Which share of Ga replaced by In gives AlGa2Sb2As (Cm) a volume per atom of 32.00 Å³? The tolerance is 0.20 Å³. Runs with PBE in VASP 6.6.1 settle this. Only the settings 0, 25, 50, 75 and 100 % are available for runs.

A first calculation at 25 % yields 28.90 Å³. The target is higher. With one run only, the way to go is unclear. The next run is at 0 %. It gives 27.90 Å³. The last step went the wrong way. The next run is on the other side, at 50 %. It gives 29.86 Å³.

The value moved toward the target without reaching it. The next setting is 75 %. It yields 30.87 Å³. The last step went the right way but not far enough. The next run is further on, at 100 %. It gives 31.95 Å³. This value counts as a match for the target of 32.00 Å³. The search ends here.